### Finding a crystal with a given bulk modulus among crystals that contain chromium

In this exercise, we search 10 crystals that contain chromium for one with a bulk modulus of 168 GPa, to within 5 GPa. Each candidate is calculated separately with PET-OMat-S in UPET. For each candidate, the mean nearest-neighbour distance is known from earlier calculations, as shown in the table.

```
candidate           mean nearest-neighbour distance (Å)
TiVCr4C4 (C2/m)                                    1.98
Mg2CrMoN4 (P-6m2)                                  2.09
CrAlMoC (P6_3mc)                                   2.19
CrMoTe2C2 (P2/m)                                   2.18
CrFeN2 (P-4m2)                                     1.86
CrFeOs2Sb6As2 (Cm)                                 2.54
TiTa2CrO8 (Imm2)                                   1.99
CrAgTe2 (P-3m1)                                    2.84
Cr2Cu2AsP (P4mm)                                   2.38
CrMo5N6 (P-3m1)                                    2.15
```

Earlier results tell us something useful here: among crystals that contain chromium, the bulk modulus is mostly lower when the mean nearest-neighbour distance is larger. The choice of candidates follows this trend.

First we calculate CrFeOs2Sb6As2 and obtain 108 GPa. Since we are below the target, we move to a smaller mean nearest-neighbour distance and try Cr2Cu2AsP, with a mean nearest-neighbour distance of 2.38 Å. This gives 111 GPa. The value is too low, so we choose CrMo5N6, which has a smaller mean nearest-neighbour distance of 2.15 Å. The calculation gives 316 GPa. The value is too high, so we choose CrAlMoC, which has a larger mean nearest-neighbour distance of 2.19 Å. The calculation gives 175 GPa. This is where the search stops without a match. Going by the results so far and the rule we used to pick candidates, the crystal we want should have a mean nearest-neighbour distance between 2.19 Å and 2.38 Å. None of the untried candidates falls in that window. The closest we got was CrAlMoC, with 175 GPa.